## Screening films that contain arsenic for a target ionisation energy

This search looked for a crystal among 13 films that contain arsenic whose ionisation energy was 5.9 eV to within 0.1 eV. Each candidate was calculated separately with PBE in VASP. Before these calculations, the structures had been relaxed with PBEsol.

Values of band gap for each candidate, taken from earlier calculations, were as follows.

| candidate | crystal structure | film | band gap (eV) |
|---|---|---|---|
| GaInAs2(11-20) | P3m1 | 10.3 Å | 0.96 |
| Mg2As2O7(110) | C2/m | 5.1 Å | 3.41 |
| Al4GaAs5(100) | Imm2 | 8.0 Å | 1.13 |
| In3As2P(100) | Imm2 | 8.5 Å | 1.02 |
| AlInSbAs(11-20) | R3m | 6.5 Å | 0.23 |
| Al2BiAs(11-20) | P3m1 | 8.5 Å | 0.99 |
| Ga3AlAs4(11-20) | P3m1 | 10.0 Å | 1.26 |
| Ga3Sb2As(11-20) | P3m1 | 8.5 Å | 0.68 |
| Al2GaAs3(100) | Imm2 | 6.0 Å | 0.25 |
| AlTlAsP(11-20) | P3m1 | 8.2 Å | 1.20 |
| BAs(110) | zinc blende | 21.9 Å | 0.25 |
| Al3AsP2(11-20) | P3m1 | 3.9 Å | 2.12 |
| AlGa2Sb2As(100) | Imm2 | 8.5 Å | 0.51 |

For films that contain arsenic, earlier results indicated that ionisation energy mostly rose with band gap, with a larger band gap giving a higher ionisation energy. Candidates were chosen accordingly.

The first candidate was BAs(110), with an ionisation energy of 5.0 eV. Being too low, the value called for a crystal with a larger band gap. AlTlAsP(11-20), at 1.20 eV, was chosen and gave 5.3 eV. A straight line through the last two results gave about 3.10 eV for the band gap at the target. The candidate left closest to this was Mg2As2O7(110), at 3.41 eV, and it gave 7.7 eV. The last two results, joined by a straight line, suggested a band gap of about 1.75 eV. The next run was therefore for Al3AsP2(11-20), at 2.12 eV, and gave 5.9 eV. The tolerance was met with this crystal, and the search ended.